Target: a minimum direct gap of 1.56 eV ± 0.01 eV for LiInI2Br2 (P2/m). Runs with LDA in VASP 6.6.1 vary the biaxial strain in the (100) plane until the target is met. Structure relaxation precedes these calculations and uses PBE+D3(BJ). Runs are possible only at -1, 0, +1 and +2 %.

Starting at 0 %, the calculation returns 1.50 eV. The value lies below the target, and a single point gives no direction. We therefore try −1 % and get 1.46 eV. The value moved away from the target. We turn around and try +1 %, which gives 1.54 eV. The direction is right, but the step is too short. At +2 %, the value becomes 1.56 eV. The result is close enough to the target of 1.56 eV. The search stops here.

All runs described above appear here in the order of their execution.

\begin{tabular}{lr}
\hline
strain (\%) & minimum direct gap (eV) \\
\hline
0 & 1.50 \\
-1 & 1.46 \\
1 & 1.54 \\
2 & 1.56 \\
\hline
\end{tabular}